# Sc4Al3InN8 (P2/m): finding the share of Al replaced by Ga that gives a chosen lattice parameter c

For Sc4Al3InN8 (P2/m), the aim is a lattice parameter c of 10.26 Å within 0.01 Å. The share of Al replaced by Ga is varied, and each setting is calculated with PET-OMAD-S in UPET. The calculations are restricted to the following settings: 0, 33.3, 66.7 and 100 %.

At 0 %, the starting point, the result is 10.22 Å. Since the value from the first run is too low and that run already used the end of the range, every remaining candidate lies on one side. The next candidate, 66.7 %, gives 10.31 Å.

From a straight line through the latest two values, the target falls at roughly 30 %. Running the nearest setting, 33.3 %, gives 10.26 Å. This is within the tolerance of the target, so the search ends here.